Here are 12 point defects in crystals that contain selenium. We want one whose change in volume per atom comes to -1.7 %, within 0.2 %. Candidates are calculated one after another with HSE06 in the unnamed plane-wave code.

The distance to the site's neighbours of every candidate is known from previous calculations. Here they are.

```
candidate,crystal structure,defect,mean distance to neighbours (Å)
InCuSiSe4,I-4,"B-doped, cell of 35 atoms",2.06
MgZn6Te2Se5,R3m,"Fe-doped, cell of 42 atoms",2.63
MgSe,wurtzite,2.78% S,2.48
Cu3SbSe4,I-42m,16.7% Pb,2.90
MgCu2SiSe4,Pmn2_1,"S-doped, cell of 32 atoms",2.32
InCdAgSe3,Cm,"Au-doped, cell of 36 atoms",2.66
GaCdSbSe,R3m,"Te-doped, cell of 52 atoms",2.80
Cu2GeSe3,Imm2,"Si-doped, cell of 30 atoms",2.33
In3AgP2Se2,P-4m2,"Tl-doped, cell of 32 atoms",2.60
Ag2HgSnTe2Se2,Fmm2,"In-doped, cell of 32 atoms",2.70
InAgSe2O8,C2/m,"S-doped, cell of 48 atoms",2.11
Zn3Cd2Se4S,R3m,"Mg-doped, cell of 40 atoms",2.49
```

In earlier results for point defects in crystals that contain selenium, those with a larger distance to the site's neighbours mostly had a larger change in volume per atom. This rule shapes which candidate comes next.

The first candidate is Si-doped Cu2GeSe3. Its change in volume per atom comes out at -0.7 %.

The result is too high. The next pick is S-doped MgCu2SiSe4, with a smaller distance to the site's neighbours of 2.32 Å. It returns -1.0 %.

This is above the target. A candidate with a smaller distance to the site's neighbours should help, and S-doped InAgSe2O8 has one, at 2.11 Å. Its result is 3.6 %.

The guide misleads here. The result for S-doped InAgSe2O8 moved away from the target, showing that the distance to the site's neighbours is not everything. We keep going. Since the result is too high, a candidate with a smaller distance to the site's neighbours was selected, namely B-doped InCuSiSe4 (2.06 Å), which gives -1.6 %.

This crystal is the one the search was looking for.